Goal of this search: a band gap of 1.26 eV for MgZnCdO3 (Cm), with a tolerance of 0.01 eV. The setting varied is thickness of a film with (010) faces. Calculations use PBEsol in the unnamed plane-wave code. The choice of settings is fixed. Calculations can be done at 5, 6.6, 8.3 and 10 Å, and at no other values.

At 8.3 Å, the first run gives 1.31 eV.
Too high, then. With one run, the direction is not yet clear. We try 6.6 Å next and get 1.44 eV.
This step made things worse. A run on the other side, at 10 Å, gives 1.26 eV.
Close enough. The target of 1.26 eV is reached, and the search ends after three runs.